The question considered here is which of 12 crystals that contain hafnium reaches an effective hole mass of 1.3 mₑ to within 0.1 mₑ. Calculations in GPAW 26.7.0 with TASK address it, candidate by candidate. Prior to these calculations, the crystal structures were relaxed with PBEsol.

The following table lists the band gap of the candidates, taken from earlier calculations.

| candidate | band gap (eV) |
|---|---|
| MgHfZnSnO6 (R3) | 4.87 |
| HfGeO4 (Cmmm) | 2.97 |
| Li8HfO6 (R-3) | 7.01 |
| ZrHf2TiSe8 (I-42m) | 0.80 |
| MgHfAs2 (I-42d) | 2.01 |
| HfZn2SnO6 (R3) | 4.36 |
| HfPtSi (half-Heusler) | 1.64 |
| HfTiPb2O6 (Fm-3m) | 3.32 |
| HfSi2SnO8 (Pmmm) | 3.53 |
| ZrHfPb2O6 (P4mm) | 3.58 |
| ZrHfSiGeO8 (Pm) | 3.83 |
| Mg2HfSiAs4 (I-4) | 1.84 |

Among crystals that contain hafnium, a larger band gap has generally been found to accompany a larger effective hole mass in earlier results. The selection of candidates is guided accordingly.

The calculation for ZrHf2TiSe8, taken first, gives 0.5 mₑ. To raise the result, a candidate with a larger band gap is selected, namely MgHfAs2 (2.01 eV). It yields 1.5 mₑ. The straight line defined by the last two results reaches the target at a band gap of approximately 1.77 eV. The next calculation is therefore made for Mg2HfSiAs4, whose band gap of 1.84 eV is closest, and gives 1.4 mₑ. With this result, the crystal sought has been found, the target of 1.3 mₑ having been met after three runs.